Selection among crystals that contain bismuth by effective hole mass

Which of 12 crystals that contain bismuth has an effective hole mass of 1.137 mₑ, within 0.050 mₑ, is determined by calculating the effective hole mass of one candidate at a time with r2SCAN+D4 in VASP. Values of minimum direct gap for the candidates, as obtained in earlier calculations, are collected below.

```
candidate	structure	minimum direct gap (eV)
Bi2Se3	R-3m	0.7
BiTeI	P6_3mc	1.6
InBiS3	R3m	1.5
BiSbSe3	R3m	0.4
BiCl	C2/m	0.8
InBiTe3	R3m	1.1
BiI	C2/m	1.0
BiBrO	P4/nmm	2.8
Zn3Bi2S2Cl8	C2/m	3.2
BiSBr	Pnma	2.4
Mg3Bi2S2Cl8	C2/m	2.4
Li5BiO	F-43m	0.5
```

Earlier results for crystals that contain bismuth show that those with a larger minimum direct gap mostly have a larger effective hole mass. This guides the choice of candidates.

The first candidate is InBiTe3, with a calculated effective hole mass of 0.428 mₑ. The result is too low. The next candidate therefore has a larger minimum direct gap: BiSBr, at 2.4 eV, which gives 1.106 mₑ. This meets the target within the tolerance, and the crystal sought is thus identified.